Objective: find the biaxial strain in the (100) plane at which the maximum zone-centre phonon frequency without LO shift of RuSn2 (I4/mcm) reaches 224 cm⁻¹ within 1 cm⁻¹. Each run is a PET-OMat-S calculation in UPET. Runs are available only at the following settings: -1.6, -0.8, 0, +0.8 and +1.6 %.

First run: setting 0 %, result 216 cm⁻¹. Result too low. To establish the direction, the next run is at +1.6 %: 203 cm⁻¹. The last two results, joined by a straight line, put the target near -0.98 %. The run is made at -0.8 %, the closest available setting, and gives 221 cm⁻¹.

The change was in the right direction but too small. Continuing to -1.6 % gives 225 cm⁻¹. This value lies within the tolerance around the target of 224 cm⁻¹, so the search stops here. Interpolating between the calculated points, 224 cm⁻¹ corresponds to a setting of about -1.400 %.